Search for a target elastic constant C44 among crystals of the CsCl type

We search 12 crystals of the CsCl type for an elastic constant C44 of 47.7 GPa, allowing a tolerance of 3.0 GPa. Each candidate is treated individually with MACE at the MACE-MPA-0 level.

Earlier calculations provide the mean nearest-neighbour distance for every candidate, as summarised in the following table.

| candidate | mean nearest-neighbour distance (Å) |
|---|---|
| YCu | 3.03 |
| TiRu | 2.66 |
| TiMo | 2.74 |
| LaHg | 3.40 |
| InSn | 3.29 |
| HfRu | 2.81 |
| ZrRh | 2.86 |
| HfPd | 2.88 |
| MoSb | 2.86 |
| AlCo | 2.47 |
| ZrRu | 2.84 |
| ScAg | 2.98 |

Earlier results for crystals of the CsCl type show that those with a larger mean nearest-neighbour distance mostly have a lower elastic constant C44. This tendency guides the choice of candidates.

The first candidate is LaHg, with a calculated elastic constant C44 of 20.1 GPa. The value lies below the target. The next candidate, InSn, has a smaller mean nearest-neighbour distance of 3.29 Å and gives 11.0 GPa. Contrary to the rule of thumb, InSn moved the result away from the target. Evidently the mean nearest-neighbour distance does not account for everything, and the search goes on. With the result too low, YCu is selected for its smaller mean nearest-neighbour distance (3.03 Å). Its calculated value is 39.8 GPa. A straight line through the last two results places the target at a mean nearest-neighbour distance of about 2.96 Å. Among the remaining candidates, ScAg (2.98 Å) comes closest and gives 46.0 GPa. This crystal is therefore the one sought, and the search ends after four runs.